### Searching among crystals that contain caesium for a given minimum direct gap

Our task is to find, among 9 crystals that contain caesium, a crystal whose minimum direct gap equals 2.67 eV within 0.10 eV. Calculations with r2SCAN in VASP are carried out for one candidate at a time.

The known values of the mean atomic mass for the candidates are given in the following table.

```json
[
  {"candidate": "CsAg2Cl3", "structure": "Cmcm", "mean atomic mass (u)": 75.83},
  {"candidate": "Cs2CdSeSO6", "structure": "R3m", "mean atomic mass (u)": 53.20},
  {"candidate": "CsNb2InO7", "structure": "P4/mmm", "mean atomic mass (u)": 49.59},
  {"candidate": "Cs3RbLi2In2Cl12", "structure": "R3m", "mean atomic mass (u)": 57.66},
  {"candidate": "CsGaO2", "structure": "Fd-3m", "mean atomic mass (u)": 58.66},
  {"candidate": "Cs2SnPbBr6", "structure": "Fm-3m", "mean atomic mass (u)": 107.12},
  {"candidate": "Cs2SnBr6", "structure": "Fm-3m", "mean atomic mass (u)": 95.99},
  {"candidate": "CsKHfH6O6", "structure": "R3", "mean atomic mass (u)": 30.17},
  {"candidate": "CsPbIF2", "structure": "P4/mmm", "mean atomic mass (u)": 101.00}
]
```

Since earlier results for crystals that contain caesium show that a higher mean atomic mass mostly accompanies a smaller minimum direct gap, we let the mean atomic mass guide the choice.

We begin with Cs3RbLi2In2Cl12, for which the calculation gives 3.99 eV. Too high a value calls for a higher mean atomic mass. The next candidate is CsAg2Cl3, at 75.83 u, and it yields 2.81 eV. The result exceeds the target. We therefore turn to Cs2SnBr6, whose mean atomic mass is higher at 95.99 u, and obtain 1.82 eV. Let us summarize the search. Following its rule and the results gathered, one expects the desired crystal to have a mean atomic mass no lower than 75.83 u and no higher than 95.99 u. Inspection of the remaining candidates shows that none has a mean atomic mass in this interval, so the search yields no crystal. For comparison, CsAg2Cl3 gave the closest value, 2.81 eV, over the three runs carried out.